We sought the crystal among 12 crystals that contain vanadium whose maximum atomic spin moment is 0.83 μB, within 0.03 μB. The maximum atomic spin moment was calculated for one candidate at a time with rVV10 in VASP 6.6.1.

Earlier calculations provide the volume per atom for every candidate. These values are given in the following table.

| candidate | volume per atom (Å³) |
|---|---|
| VCrTe4 (P-3m1) | 26.733 |
| NbVMo2S8 (P-6m2) | 18.736 |
| Ti2VSe2S4 (P3m1) | 20.012 |
| VS2 (P6_3mc) | 17.807 |
| VTe2 (CdI2 type) | 26.727 |
| HfVSe2S2 (P-3m1) | 21.685 |
| HfVP2 (Imm2) | 16.175 |
| Ti3VSe2S6 (P3m1) | 20.006 |
| HfV (WC type) | 18.745 |
| ZrVTe2S2 (P-6m2) | 23.049 |
| HfVSe4 (P-3m1) | 23.458 |
| VSnS4 (P-3m1) | 20.862 |

In earlier results for crystals that contain vanadium, crystals whose volume per atom is larger mostly have a larger maximum atomic spin moment. We rely on this trend when selecting candidates.

The first candidate was HfVSe4, with a maximum atomic spin moment of 1.28 μB. The value was too high. The next candidate, VSnS4, has a smaller volume per atom of 20.862 Å³, and it gave 1.15 μB. Since the value was above the target, we chose a crystal with a smaller volume per atom. The choice was HfV, at 18.745 Å³, which gave 1.01 μB. The last result exceeded the target. We therefore moved to a smaller volume per atom and calculated VS2 (17.807 Å³), obtaining 0.54 μB. From the last two results, a linear estimate puts the target at a volume per atom of roughly 18.386 Å³. Among those left, NbVMo2S8 is nearest with 18.736 Å³. It yielded 0.82 μB. It is therefore the crystal that was looked for. The search required five runs.